**Adjusting share of Na replaced by Li to reach a given refractive index in NaRhO2 (R-3m)**

Goal: a refractive index of 2.633 for NaRhO2 (R-3m), within 0.006, set by share of Na replaced by Li. All runs are PBE calculations in VASP. Runs are possible only at 0, 33.3, 66.7 and 100 %.

At 100 %, the result is 2.720. The first run already used a setting at the end of the range, and its value came out too high. That leaves only the settings on one side of it, so the next run uses 33.3 %. It gives 2.632.

At 33.3 %, with 2.632, the target of 2.633 is met. The search took two runs. Exactly 2.633 corresponds to roughly 34.1 %, by interpolation between the runs.